Which biaxial strain in the (001) plane puts the volume per atom of Al3InP4 (P-43m) at 22.83 Å³, allowing 0.01 Å³ either way? Runs with GFN1-xTB in tblite provide the answer. Runs were possible at a fixed set of values, namely -0.5, 0, +0.5 and +1 %.

A first run at 0 % returns 22.64 Å³. A known effect guides the next step: stretching a crystal usually gives it more volume. The value so far is too low. So the search moves to +0.5 %. That run gives 22.74 Å³. A linear estimate from the last two runs puts the target near +0.95 %. We run at +1 %, the nearest setting. The result is 22.83 Å³. With 22.83 Å³ at +1 %, the target of 22.83 Å³ is met. Three runs were needed in all.

All of the calculations described so far appear below. They are listed in the order they were run.

```json
[
  {"strain (%)": 0, "volume per atom (Å³)": 22.64},
  {"strain (%)": 0.5, "volume per atom (Å³)": 22.74},
  {"strain (%)": 1, "volume per atom (Å³)": 22.83}
]
```